The task is to locate the biaxial strain in the (0001) plane for which the band gap of ScInN2 (R-3m) equals 1.69 eV, with a tolerance of 0.01 eV. All runs use PBEsol in the unnamed plane-wave code. Runs can be carried out at -2.4, -1.6, -0.8 and 0 %, and at no other settings.

At 0 %, the initial calculation yields 1.84 eV.

Because the opening run at the extreme end of the range already produced a value above the target, the search could move in one direction only. At -1.6 % the result was 1.69 eV. The result is close enough to the target value of 1.69 eV, so the search ends after two runs.